### Finding the strain along [0001] under uniaxial stress that gives MgCd5S6 (P31m) a chosen minimum direct gap

In this part I wanted to find out at which strain along [0001] under uniaxial stress the minimum direct gap of MgCd5S6 (P31m) reaches 1.329 eV, within 0.009 eV. To answer this I ran calculations with PBEsol in VASP 6.6.1. My calculations are limited to the settings 0, +1, +2 and +3 %.

My first run, at 0 %, gave 1.422 eV. I began with the extreme setting, but the value it gave was too high. All remaining settings lay on one side of it. With +1 % I obtained 1.385 eV. Since the change was in the right direction but too small, I continued to +2 % and got 1.345 eV. That step was in the right direction, though not large enough, so I kept going to +3 %. There I got 1.300 eV. Neither +2 % nor +3 % gives a result within the tolerance of the target, although the target of 1.329 eV lies between their results and the two settings are neighbours. The best I could get was 1.345 eV with +2 %. A straight line between the two results reaches the target at roughly +2.4 %.